**Tuning the mean nearest-neighbour distance of VInGeC (single layer) by share of In replaced by Ga**

The aim is to find the share of In replaced by Ga that brings the mean nearest-neighbour distance of VInGeC (single layer) to 2.2426 Å, to within 0.0040 Å. Each run is a calculation with r2SCAN in GPAW 26.7.0. Calculations are available only at 0, 33.3, 66.7 and 100 %.

The calculation at 0 %, the first in the series, gives 2.3153 Å. At the first setting, which lies at the edge of the range, the value was too high. The search continues on the only side left, with 33.3 %, and the result is 2.2819 Å.

The last two runs, joined by a straight line, point to about 72 %. The nearest setting on offer is 66.7 %. It gives 2.2605 Å. A linear estimate from the two latest runs gives about 95 %. Running at 100 %, the closest available setting, yields 2.2411 Å. The target is reached within the tolerance, and the search finishes here.